Calculations with revTPSS in VASP seek the share of Ti replaced by Ge at which the volume per atom of TiO2 (P6_222) equals 17.78 Å³, within 0.20 Å³. Calculations are available only at 0, 33.3, 66.7 and 100 %.

The first run, at 100 %, gives 16.32 Å³. A result that is too low at an extreme setting leaves settings on one side only. The search therefore continued with 33.3 %. This run gave 19.07 Å³. A straight line through the last two runs reaches the target at about 65 %. The nearest available setting is 66.7 %. It gives 17.76 Å³. The result lies within the tolerance. No further runs were needed.

A full list of the runs follows. The table keeps the order in which they were made.

| share replaced (%) | volume per atom (Å³) |
|---|---|
| 100 | 16.32 |
| 33.3 | 19.07 |
| 66.7 | 17.76 |